At which pressure does the lattice thermal conductivity at 300 K of GeO2 (rutile) reach 32.1 W/(m K), within 1.0 W/(m K)? Calculations with PET-OMat-S in UPET answer this. Only the settings 0, 4, 8 and 16 GPa are available for a run, and the search stays within them.

At 16 GPa, the first calculation yields 53.9 W/(m K).
The search starts at the end of the available range, but the value there is too high. As a result, every remaining candidate lies on one side, and 4 GPa comes next. It yields 39.1 W/(m K).
The last two runs, joined by a straight line, point to about -1.7 GPa. At 0 GPa, the nearest available setting, we find 32.7 W/(m K).
That is close enough to the target of 32.1 W/(m K), and the search ends here.

We now gather the runs described so far into one table, keeping the order in which they are carried out.

```
pressure (GPa),lattice thermal conductivity at 300 K (W/(m K))
16,53.9
4,39.1
0,32.7
```